Candidates from a set of 10 crystals that contain erbium are calculated in turn, with SevenNet-0 in SevenNet, until one has a maximum zone-centre phonon frequency without LO shift within 20 cm⁻¹ of 233 cm⁻¹. Earlier calculations provide the following bulk modulus for the candidates.

| candidate | structure | bulk modulus (GPa) |
|---|---|---|
| LiErAg2 | P4/mmm | 52 |
| ErMn2AlAs | I4mm | 87 |
| ErTaC2 | R-3m | 194 |
| LaErAsP | R3m | 74 |
| ErNbInC | P6_3mc | 116 |
| ErVC2 | R-3m | 194 |
| ErAgSn | half-Heusler | 73 |
| ErHgSn | half-Heusler | 62 |
| ErZrHf2 | Pmm2 | 85 |
| ErMnCoSi2 | I-4m2 | 136 |

For crystals that contain erbium, earlier results indicate that the maximum zone-centre phonon frequency without LO shift is mostly higher where the bulk modulus is higher. This serves as a guide. The calculation for ErHgSn, the first candidate, yields 119 cm⁻¹. A value below the target calls for a higher bulk modulus. The choice is ErMn2AlAs, whose bulk modulus is 87 GPa, and its result is 340 cm⁻¹. A straight line through the two most recent points reaches the target at a bulk modulus of roughly 75 GPa. The nearest candidate left is LaErAsP, at 74 GPa, and its result is 237 cm⁻¹. This is the crystal sought. The search ends after three runs.